### Setting the band gap of Ta3N5 (Cmcm) through the choice of thickness of a film with (001) faces

At which thickness of a film with (001) faces does the band gap of Ta3N5 (Cmcm) reach 1.259 eV, within 0.001 eV? PBE calculations in Quantum ESPRESSO 7.5 answer this. Only 5.2, 10.3, 15.5 and 20.7 Å are available as settings for the runs.

The first run, at 15.5 Å, gives 1.261 eV. The result is above the target, and the direction to move is not yet known. A run at 20.7 Å gives 1.271 eV. Since the step went the wrong way, 5.2 Å on the other side is next. It gives 0.845 eV. The target lies between the results at 5.2 Å and 15.5 Å, so the next run is at 10.3 Å: 1.259 eV. That meets the target 1.259 eV within the tolerance. Search complete after four runs.